This search looked for a crystal among 13 crystals of space group P3m1 whose volume per atom was 20.91 Å³ to within 0.60 Å³. Each candidate was calculated separately with PBEsol+D3(BJ) in GPAW 26.7.0. For each candidate, the mean atomic mass was known beforehand:

| candidate | mean atomic mass (u) |
|---|---|
| MgZn2SeS2 | 50 |
| Al5GaAs3P3 | 44 |
| ZnCdHgTe3 | 127 |
| Ca2SbI | 82 |
| Al2GaSbP2 | 51 |
| BeCd3TeSe3 | 89 |
| Hg4TeSe3 | 146 |
| GaAlN2 | 31 |
| GaInP2 | 62 |
| SnC | 65 |
| Ga2InSb3 | 103 |
| Ga4TeSe2S | 75 |
| GaInSb2 | 107 |

In earlier results for crystals of space group P3m1, a larger volume per atom was mostly found where the mean atomic mass was higher. This trend guided the search.

1. The first calculation, for Ga4TeSe2S, gave 23.60 Å³.
2. Being too high, the value called for a crystal with a lower mean atomic mass. GaInP2, at 62 u, was chosen and gave 22.30 Å³.
3. The last two results, joined by a straight line, suggested a mean atomic mass of about 48 u. The next run was therefore for MgZn2SeS2, at 50 u, and gave 20.77 Å³.

This crystal met the tolerance, and the search ended with it. In total, three runs were made.